I want to find the biaxial strain in its plane at which ZnCdP2S6 (single layer) has an electron affinity of 4.020 eV, to within 0.030 eV. The runs use PBE in CP2K 2026.2. The calculations can be set up at -2, -1, 0, +1 and +2 %, and at no other settings.

Starting at 0 %, the calculation gives 4.196 eV. Too high so far. Since a single run gives no direction, a second one follows at +1 %, with 4.362 eV. A straight line through the last two runs reaches the target at about -1.1 %. The nearest available setting is -1 %, which gives 4.026 eV. That is close enough to the target of 4.020 eV, and the search stops after three runs.